At which biaxial strain in its plane does the ionisation energy of Bi2Te3 (single layer) reach 5.33 eV, within 0.01 eV? This was determined with PBEsol calculations in VASP. At -1, -0.5, 0, +0.5 and +1 %, and at no other setting, runs could be performed.

The search begins at 0 %, where the result is 5.41 eV. One value that is too high does not indicate how the setting should change, so -0.5 % is tried next and gives 5.38 eV.

The linear estimate based on the last two runs is about -1.33 %. Running at the nearest available setting, -1 %, yields 5.34 eV. With this value inside the tolerance, the search is complete.

The table below collects every run from the preceding text, in the order of execution.

```json
[
  {"strain (%)": 0, "ionisation energy (eV)": 5.41},
  {"strain (%)": -0.5, "ionisation energy (eV)": 5.38},
  {"strain (%)": -1, "ionisation energy (eV)": 5.34}
]
```